## Matching a target Debye temperature among crystals that contain oxygen

The target was a Debye temperature of 587 K, within 10 K, among 12 crystals that contain oxygen. Each candidate was calculated separately with MACE-MPA-0+D3(BJ) in MACE 0.3.16.

The volume per atom of each candidate was known from earlier calculations and is listed in the table below.

| candidate | structure | volume per atom (Å³) |
|---|---|---|
| Ba2TaBiO6 | Fm-3m | 16.217 |
| Ge3N2O3 | Cmcm | 10.915 |
| SrTiO3 | R3m | 12.065 |
| ZrSi3O8 | P2/m | 9.078 |
| Y2TaSbO8 | P2 | 12.627 |
| NbCuO3 | Cc | 11.358 |
| SiGeO4 | F-43m | 19.063 |
| ZnCdSiO4 | I2_12_12_1 | 12.767 |
| La2TiBiO6 | R3 | 16.014 |
| Lu4S5O | Cm | 20.005 |
| Ti2SnPbO6 | I4mm | 13.921 |
| LaTaGe2O8 | I-4m2 | 12.791 |

Since earlier results for crystals that contain oxygen had mostly paired a larger volume per atom with a lower Debye temperature, this relation was used to pick the next candidate. SiGeO4 was calculated first and gave 525 K. The value lay below the target. Ba2TaBiO6, with a smaller volume per atom of 16.217 Å³, was calculated next and gave 340 K. Against the rule of thumb, the result for Ba2TaBiO6 lay further from the target than before. The volume per atom thus did not account for everything, and the search proceeded. Since the value was below the target, the search moved to a smaller volume per atom with NbCuO3, at 11.358 Å³, which gave 386 K. A result that low called for a smaller volume per atom. The next candidate, ZrSi3O8, with a volume per atom of 9.078 Å³, gave 938 K. A linear estimate from the last two results placed the target near a volume per atom of 10.528 Å³. The closest remaining candidate was Ge3N2O3, at 10.915 Å³, which gave 583 K. This crystal was the one sought, and no further candidates were examined.